Using LDA in CP2K 2026.2, runs at several settings of the biaxial strain in the (0001) plane are made until the mean nearest-neighbour distance of GaInS2 (P-6m2) lies within 0.0010 Å of 2.4260 Å. Calculations are available only at 0, +0.75, +1.5 and +2.25 %.

The first run, at +0.75 %, gives 2.4197 Å.

Given that stretching a crystal usually moves its atoms apart and that the present value is too low, the next run uses +2.25 %. Its result is 2.4338 Å.

A linear estimate from the last two runs places the target near +1.42 %. The closest setting that can be run is +1.5 %, and it gives 2.4267 Å.

This run is within the tolerance, and the search concludes after three runs.

Below, the runs described in this section are listed in the order of execution.

| strain (%) | mean nearest-neighbour distance (Å) |
|---|---|
| 0.75 | 2.4197 |
| 2.25 | 2.4338 |
| 1.5 | 2.4267 |